Calculations with HSE06@PBE in GPAW are used to search 11 crystals that contain zinc for one whose minimum direct gap comes to 5.17 eV, allowing a deviation of 0.10 eV, with one candidate calculated at a time. Structural relaxation had been performed earlier with r2SCAN, and the resulting crystal structures were used as they were.

Already known for each candidate is the mean atomic mass, which the following table lists.

\begin{tabular}{lr}
\hline
candidate & mean atomic mass (u) \\
\hline
Zn2As2O7 (C2/m) & 35.69 \\
Zn2CdSeS2 (I-4m2) & 64.38 \\
Zn2CdSeS2 (P3m1) & 64.38 \\
Zn3CdO4 (Cm) & 46.57 \\
ZnS (P6\_3mc) & 48.72 \\
Zn5Te3Se2 (Cm) & 86.76 \\
Mg3Zn5O8 (Pm) & 32.99 \\
BaZnSO (Cmcm) & 62.69 \\
Mg2ZnO3 (P-3m1) & 27.00 \\
Mg3Zn3Se5S (Cm) & 58.00 \\
ZnAl4CdSe8 (C2) & 65.53 \\
\hline
\end{tabular}

The choice of candidates is guided by earlier results for crystals that contain zinc, in which the minimum direct gap is mostly smaller where the mean atomic mass is higher.

For the first candidate, Zn2CdSeS2 (P3m1), the result is 1.58 eV. With the value too low, the next choice is Mg2ZnO3, which has a lower mean atomic mass of 27.00 u and gives 5.12 eV. This is accordingly the crystal that the search set out to find.